The aim is the biaxial strain in the (100) plane that brings the density of ZrGeO4 (I4_1/a) to 5.907 g/cm³ within 0.010 g/cm³. The calculations use r2SCAN in the unnamed plane-wave code. Calculations are available only at -1.6, -0.8, 0, +0.8 and +1.6 %.

At −1.6 %, the first calculation yields 6.137 g/cm³.

The value so far is too high. Since stretching a crystal usually lowers its density, the next run used −0.8 %, which gave 6.076 g/cm³.

A straight line through the two most recent points meets the target near +1.42 %. The run at +1.6 %, the nearest possible setting, yields 5.902 g/cm³.

This result lies within the tolerance, which ends the search after three runs.

The table below lists every run described above, in chronological order.

\begin{tabular}{lr}
\hline
strain (\%) & density (g/cm³) \\
\hline
-1.6 & 6.137 \\
-0.8 & 6.076 \\
1.6 & 5.902 \\
\hline
\end{tabular}